The search looks among 12 crystals of three elements for one with a formation energy of -1.413 eV/atom, within 0.060 eV/atom. Each candidate is calculated in turn with SevenNet-l3i5+D3(BJ) in SevenNet. Earlier calculations give the volume per atom of each candidate. The table below lists them.

\begin{tabular}{lrr}
\hline
candidate & structure & volume per atom (Å³) \\
\hline
Al5GaN6 & P31m & 10.6 \\
Hf4SeS7 & P3m1 & 22.0 \\
TaAlO4 & P-4m2 & 9.9 \\
Ba2PCl & R-3m & 34.6 \\
LiTaO3 & P4/mbm & 11.4 \\
GaInSe2 & Cm & 27.1 \\
ScTaO4 & P-4m2 & 10.5 \\
Si2SnO6 & C222 & 16.3 \\
KTaO3 & cubic perovskite & 12.9 \\
ZrPbBr6 & P312 & 34.4 \\
ZrGeO4 & Cmmm & 11.4 \\
ZnSnO2 & P2\_1/m & 14.7 \\
\hline
\end{tabular}

Earlier results for crystals of three elements suggest a rule. A larger volume per atom mostly comes with a higher formation energy. Candidates were chosen with this in mind.

The search starts with ScTaO4. The result is -3.088 eV/atom. This falls short of the target. ZrPbBr6 is chosen next, since its volume per atom of 34.4 Å³ is larger. The result is -1.427 eV/atom. This crystal is therefore the one sought.